The goal is an effective electron mass of 0.315 mₑ, within 0.020 mₑ, among 12 crystals that contain aluminium. We calculate candidates one by one with PBEsol in VASP 6.6.1. Previous calculations supply the band gap for all candidates. We list them here.

| candidate | band gap (eV) |
|---|---|
| AlAgSiTe3Se (P1) | 1.19 |
| Sc4AlGa3O12 (R3) | 3.97 |
| LiAlSn2O6 (R3) | 2.49 |
| Al4Bi2SbP (I-42m) | 0.52 |
| AlGa3SbAs3 (Pmm2) | 0.33 |
| AlInS2 (C2/c) | 0.36 |
| Al4In8SbAsP10 (Cm) | 0.66 |
| LiAlO2 (Pna2_1) | 4.93 |
| YAlN2 (P-6m2) | 0.41 |
| MgZnAl4Se8 (F-43m) | 1.60 |
| AlIn3S6 (R3) | 0.93 |
| Al4InSb2As3 (Cm) | 0.92 |

Earlier results for crystals that contain aluminium show that those with a larger band gap mostly have a larger effective electron mass. We use this to guide the choice. Our first calculation, for Al4In8SbAsP10, yields 0.091 mₑ. This is too low, so we move to a crystal with a larger band gap: LiAlSn2O6, with 2.49 eV. It gives 0.302 mₑ. This crystal meets the target of 0.315 mₑ, so the search ends after two runs.